### A search among crystals that contain nitrogen for a chosen longitudinal speed of sound

The question was which of 13 crystals that contain nitrogen has a longitudinal speed of sound of 8.015 km/s, within 0.200 km/s. The longitudinal speed of sound had to be calculated with LAK in VASP 6.6.1 for one candidate at a time. Earlier calculations provide the volume per atom for all of the candidates, which I list here.

```
candidate,structure,volume per atom (Å³)
GaN,rock salt,9.6
TaN,rock salt,10.9
Sc3InN4,Pm-3m,12.0
ScN,rock salt,11.6
YGaN2,P-4m2,15.1
InN,rock salt,13.0
ScIn3N4,Pm-3m,12.7
ZrN,rock salt,12.4
TiN,rock salt,9.8
BN,zinc blende,6.0
HfN,rock salt,11.8
GaN,zinc blende,11.9
YScAlN3,P3m1,11.6
```

Earlier results for crystals that contain nitrogen show that those with a larger volume per atom mostly have a lower longitudinal speed of sound. I used this to guide the choice of candidates.

I began with InN, whose longitudinal speed of sound came out as 5.999 km/s. This value is too low. A smaller volume per atom was called for, so I chose ScN, at 11.6 Å³, which gave 10.305 km/s. Joining the last two results by a straight line suggests a volume per atom of about 12.3 Å³. I took ZrN (12.4 Å³), the nearest of those left, and obtained 8.015 km/s. At 8.015 km/s, ZrN meets the target of 8.015 km/s, and no further runs were needed after three runs.